Finding the pressure that gives TiAl2PbO6 (I-42m) a chosen density

Here the pressure serves as the setting to be tuned. The goal is a density of 6.998 g/cm³ for TiAl2PbO6 (I-42m), within 0.030 g/cm³, as calculated with PBE in VASP. The available runs cover the settings 0, 5, 10, 15 and 20 GPa. No other setting can be run.

At 0 GPa, the result is 6.459 g/cm³. The value obtained so far was too low. It is known that pressure raises the density. The next run therefore used 5 GPa, on the side this points to. It gave 6.658 g/cm³. The last two runs suggest, by a linear estimate, a setting of about 13.5 GPa. The closest available one is 15 GPa. It gives 6.990 g/cm³. With this result, the target of 6.998 g/cm³ is met within the tolerance. The search is complete.